## Identification of a crystal with a prescribed ionisation energy among films that contain silicon

To identify which of 9 films that contain silicon reaches an ionisation energy of 5.5 eV within 0.1 eV, the ionisation energy is calculated candidate by candidate with r2SCAN as implemented in GPAW 26.7.0. The following table lists the candidates together with their band gap, taken from earlier calculations.

```json
[
  {"candidate": "Si2Ge(11-20)", "crystal structure": "P3m1", "film": "7.8 Å, H-capped", "band gap (eV)": 1.459},
  {"candidate": "Si5Sn(010)", "crystal structure": "Imm2", "film": "17.8 Å, H-capped", "band gap (eV)": 0.719},
  {"candidate": "ZnSiP2(110)", "crystal structure": "I-42d", "film": "7.6 Å", "band gap (eV)": 1.161},
  {"candidate": "TiSiC2(11-20)", "crystal structure": "P3m1", "film": "6.5 Å", "band gap (eV)": 1.003},
  {"candidate": "Cs2SiF6(110)", "crystal structure": "Fm-3m", "film": "6.3 Å", "band gap (eV)": 7.411},
  {"candidate": "Si4GeSn(010)", "crystal structure": "Imm2", "film": "18.0 Å, H-capped", "band gap (eV)": 0.592},
  {"candidate": "Si3Sn(100)", "crystal structure": "C2/m", "film": "6.6 Å, H-capped", "band gap (eV)": 1.414},
  {"candidate": "SiGeSn2(11-20)", "crystal structure": "P3m1", "film": "8.4 Å, H-capped", "band gap (eV)": 1.170},
  {"candidate": "SiGe(100)", "crystal structure": "Ama2", "film": "3.9 Å, H-capped", "band gap (eV)": 2.367}
]
```

For films that contain silicon, it is known from earlier results that the ionisation energy is mostly higher where the band gap is larger. This relation served as a guide in the search.

The first candidate is Si3Sn(100), for which an ionisation energy of 4.9 eV is obtained.

The result lies below the target. Accordingly, SiGe(100), whose band gap of 2.367 eV is larger, is calculated next and gives 5.2 eV.

The value is too low, and Cs2SiF6(110), having a larger band gap of 7.411 eV, is therefore examined. It gives 8.1 eV.

No further crystal was identified. From the results obtained so far and the rule used to guide the search, the desired crystal is expected to have a band gap between 2.367 eV and 7.411 eV, yet none of the remaining candidates falls in this interval. The closest value was found for SiGe(100), at 5.2 eV.